The task is to find, among 15 films that contain arsenic, one with an electron affinity of 4.022 eV ± 0.040 eV. Candidates are calculated one after another with r2SCAN in VASP 6.6.1. Before these calculations, the crystal structures had been relaxed with PBE.

Earlier calculations give the band gap for every candidate, as the following table shows.

<table>
<tr><th>candidate</th><th>crystal structure</th><th>film</th><th>band gap (eV)</th></tr>
<tr><td>Ga5Sb2As2P(100)</td><td>Imm2</td><td>6.3 Å</td><td>0.54</td></tr>
<tr><td>AlBAs2(11-20)</td><td>R3m</td><td>9.3 Å</td><td>0.68</td></tr>
<tr><td>AlIn2AsP2(010)</td><td>Imm2</td><td>12.4 Å</td><td>1.58</td></tr>
<tr><td>Al5SbAs3P(010)</td><td>Imm2</td><td>4.1 Å</td><td>1.65</td></tr>
<tr><td>In5Sb4As(100)</td><td>I-4m2</td><td>4.7 Å</td><td>1.03</td></tr>
<tr><td>AlGa4As5(11-20)</td><td>R3m</td><td>6.1 Å</td><td>0.58</td></tr>
<tr><td>GaIn2Sb2As(010)</td><td>Imm2</td><td>13.5 Å</td><td>0.18</td></tr>
<tr><td>GaIn4As3P2(100)</td><td>Imm2</td><td>6.4 Å</td><td>0.68</td></tr>
<tr><td>Al3AsP2(010)</td><td>Imm2</td><td>11.8 Å</td><td>1.39</td></tr>
<tr><td>AlGaSbAs(11-20)</td><td>R3m</td><td>10.6 Å</td><td>0.79</td></tr>
<tr><td>Ga5As3P2(11-20)</td><td>R3m</td><td>6.0 Å</td><td>0.63</td></tr>
<tr><td>Al2Ga2InAs5(010)</td><td>Cm</td><td>8.2 Å</td><td>1.45</td></tr>
<tr><td>Ga2AsP(11-20)</td><td>P3m1</td><td>7.9 Å</td><td>1.83</td></tr>
<tr><td>Al3SbAs2(110)</td><td>–</td><td>12 Å, Sb at the surface</td><td>0.77</td></tr>
<tr><td>Al5As4P(11-20)</td><td>R3m</td><td>8.0 Å</td><td>1.52</td></tr>
</table>

Earlier results for films that contain arsenic show that those with a larger band gap mostly have a smaller electron affinity. This guides the choice of the next candidate. The first candidate is Al5SbAs3P(010), with an electron affinity of 3.618 eV. The result lies below the target, which points to a smaller band gap. The next candidate is In5Sb4As(100), with 1.03 eV, and it gives 4.002 eV. This value satisfies the tolerance, and the search among the crystals stops with this one.